For BaTiO3 (P4mm), which biaxial strain in the (110) plane gives a volume per atom of 12.92 Å³ within 0.02 Å³? Calculations with r2SCAN in GPAW decide. Only the settings -0.8, 0, +0.8 and +1.6 % are available for calculation.

First run, at 0 %: 13.09 Å³.

It is known that stretching a crystal usually gives it more volume. With the value too high, the search moves to −0.8 %, which gives 12.93 Å³.

That meets the target of 12.92 Å³ within the tolerance, so no further run is needed.